### Search over biaxial strain in the (10-10) plane for a chosen band gap of GaAlSb2 (P3m1)

This search sought the biaxial strain in the (10-10) plane giving GaAlSb2 (P3m1) a band gap of 1.03 eV, within 0.01 eV. All runs used HSEsol with VASP. The geometries came from an earlier relaxation with PBEsol. Runs were possible only at -1.5, -1, -0.5 and 0 %.

A first calculation at 0 % returned 1.15 eV.

An initial value above the target, obtained at the limit of the range, left settings on only one side to try. Next was -0.5 %: 1.12 eV.

The direction was right, the step too small. The next run, at -1.5 %, gave 1.03 eV.

That met the target of 1.03 eV within the tolerance, which closed the search.